PBE calculations in VASP are used to find the biaxial strain in the (10-10) plane at which Re (hcp) has a density of 19.95 g/cm³, to within 0.07 g/cm³. Runs are limited to -3, -1.5, 0, +1.5 and +3 %.

Run 1 at -1.5 % yields 21.07 g/cm³. The value so far is too high. Since stretching a crystal usually lowers its density, the next setting is +1.5 %, which gives 20.33 g/cm³. On a straight line through the last two runs, the target falls at about +3.0 %. The run at +3 %, closest to that, gives 19.97 g/cm³. This meets the target within the tolerance, and no further runs are needed.